### Targeting a prescribed lattice parameter a of Y2GaInO6 (P-6m2) via the pressure

Objective: the pressure at which Y2GaInO6 (P-6m2) has a lattice parameter a of 3.543 Å, to within 0.002 Å. Method: PET-OMAD-S+D3(BJ) as implemented in UPET. Calculations are available only at the following settings: 0, 2, 4 and 8 GPa.

An initial run at 0 GPa gives 3.570 Å.
It is known that pressure usually shortens the lattice parameters. As the value so far is too high, the search moves to 4 GPa, which gives 3.544 Å.
The target of 3.543 Å is thus reached within tolerance after two runs.